**Finding a suitable elastic constant C44 among crystals of three elements**

Which of 13 crystals of three elements has an elastic constant C44 of 115 GPa, to within 5 GPa? We calculate the elastic constant C44 for one candidate at a time, using PET-OMat-S in UPET. Before we begin, it helps to look at the volume per atom of each candidate, known from earlier calculations.

| candidate | structure | volume per atom (Å³) |
|---|---|---|
| Fe4Si3Ge | R3 | 11.37 |
| TaMoN2 | P-6 | 11.17 |
| Al3Sb2As | I-4m2 | 27.88 |
| CoPO4 | P3_121 | 14.18 |
| TiInO3 | R3c | 11.97 |
| Al2Co2Cu | R3m | 12.83 |
| TiTa5C6 | P-3m1 | 11.07 |
| Fe5Pd3Rh2 | P4/mmm | 13.58 |
| Hg5Te2S3 | R3m | 30.87 |
| Na6SiS | P-6m2 | 25.67 |
| BaCrO3 | cubic perovskite | 12.63 |
| AlCoPt | P3m1 | 13.58 |
| Co2AgIr | P3m1 | 13.66 |

For crystals of three elements, earlier results suggest that the elastic constant C44 is mostly lower where the volume per atom is larger. This is our guide in choosing the next candidate.

The search starts with Fe5Pd3Rh2, for which we obtain 98 GPa. That is too low, so we pick a crystal with a smaller volume per atom: Fe4Si3Ge, whose volume per atom is 11.37 Å³. It gives 118 GPa. That is within the tolerance. Fe4Si3Ge has the required value, 118 GPa, found in two runs.